We look for the biaxial strain in the (0001) plane at which Ga3AlN4 (P3m1) has a band gap of 2.28 eV, within 0.02 eV, and run PBEsol calculations in the unnamed plane-wave code to find it. A run is possible at 0, +1, +2 and +3 %, and at no setting in between or beyond.

Starting at +1 %, the calculation gives 2.23 eV. Since the value is too low and one run gives no direction, the next run goes to +2 %. It returns 2.09 eV. That step points the wrong way, so we try 0 %, on the other side, and obtain 2.28 eV. That matches the target of 2.28 eV within the tolerance, and the search ends after three runs.